**Finding a target electron affinity among films with (11-20) faces**

We looked for a crystal among 11 films with (11-20) faces whose electron affinity is 3.50 eV, within 0.10 eV, calculating one candidate at a time using LDA in GPAW 26.7.0. Structures were relaxed with PBE first, and the properties were then calculated on those fixed structures with a different method. For reference, here is the band gap of every candidate, taken from previous calculations.

| candidate | crystal structure | film | band gap (eV) |
|---|---|---|---|
| CaCN2(11-20) | R-3m | 9.3 Å | 2.7 |
| GaInAsP(11-20) | P3m1 | 6.2 Å | 1.0 |
| Mg3TeSeS(11-20) | P3m1 | 8.6 Å | 2.1 |
| KYF4(11-20) | – | 8 Å, K at the surface | 6.3 |
| InAlN2(11-20) | R3m | 10.0 Å | 0.8 |
| SnGeSiC(11-20) | P3m1 | 3.7 Å | 0.7 |
| Si3Sn(11-20) | P3m1 | 12.2 Å, H-capped | 0.7 |
| KNaCl2(11-20) | R-3m | 10.6 Å | 4.1 |
| NaInF4(11-20) | R-3m | 3.9 Å | 4.6 |
| AgInTe2(11-20) | R3m | 4.7 Å | 1.4 |
| MgCdTe2(11-20) | R3m | 4.6 Å | 2.4 |

Earlier results for films with (11-20) faces show that those with a larger band gap mostly have a smaller electron affinity. This guides the choice of the next candidate.

The search begins with GaInAsP(11-20), which gives 4.61 eV.

The result lies above the target. We therefore moved to a larger band gap and tried CaCN2(11-20) (2.7 eV), which gives 1.90 eV.

A linear estimate from the last two results points to a band gap near 1.7 eV. The closest remaining candidate is AgInTe2(11-20), at 1.4 eV, which yields 4.11 eV.

Drawing a straight line through the two most recent results gives a band gap of roughly 1.8 eV. Among those left, Mg3TeSeS(11-20) (2.1 eV) is nearest, and its result is 3.77 eV.

A straight-line estimate through the last two results lands at a band gap of about 2.7 eV. Since MgCdTe2(11-20), at 2.4 eV, is closest among the rest, it was run next and gave 3.48 eV.

So this is the crystal we were after, and no further candidates need checking.